Take 9 crystals of four elements. We're looking for an effective hole mass of 1.67 mₑ, to within 0.04 mₑ. We compute one candidate at a time, with PBE in Quantum ESPRESSO 7.5. Structures first, then these numbers. The structures were relaxed with LDA. First, the minimum direct gap of each candidate. These come from earlier calculations.

```
candidate	structure	minimum direct gap (eV)
SrLi2GeS4	I-42m	2.072
ZrHfNi2Sn2	R3m	0.925
YScGaN3	P3m1	1.757
BaZr2PbO6	Amm2	3.852
BaSrZr2O6	Amm2	3.606
AlCdS2Cl	P2/m	1.758
AlGaIn2O6	R3	2.587
InCdS2Cl	P2/m	0.938
TaAlGe2O6	Fm-3m	2.072
```

In crystals of four elements, earlier results link the two. A larger minimum direct gap mostly means a larger effective hole mass. We let that steer the choice.

We start with BaSrZr2O6. Its effective hole mass comes out at 1.32 mₑ.

Below target. Next is BaZr2PbO6, whose minimum direct gap is larger, at 3.852 eV. We get 1.64 mₑ.

Good. This is the crystal we wanted.